To find the share of Bi replaced by Sb that brings the lattice parameter c of Bi8Te3Se3 (C2/m) to 7.42 Å (within 0.01 Å), a series of PBE calculations was run in VASP. Only the following settings can be checked: 0, 37.5, 50, 87.5 and 100 %.

A first calculation at 50 % returns 7.52 Å. Since the value is too high and the direction is not yet known, a second run was made at 37.5 %. It gives 7.55 Å. A straight line through the last two runs reaches the target at about 92 %. The nearest available setting is 87.5 %, which gives 7.41 Å. The result meets the target (7.42 Å) within tolerance. Search complete.